At what biaxial strain in the (100) plane does the strain normal to the plane of AlCuSe2 (I-42d) come to -2.78 %, within 0.30 %? Calculations with PBEsol in SIESTA answer this. The available settings are limited to -2, -1, +1 and +2 %.

Our first try is at +1 %, which gives -1.29 %. Our current value is too high, and a crystal that is stretched in a plane usually gets thinner across it. The search therefore moves to +2 %, which gives -2.59 %. The result falls within the tolerance, so the search is finished after two runs.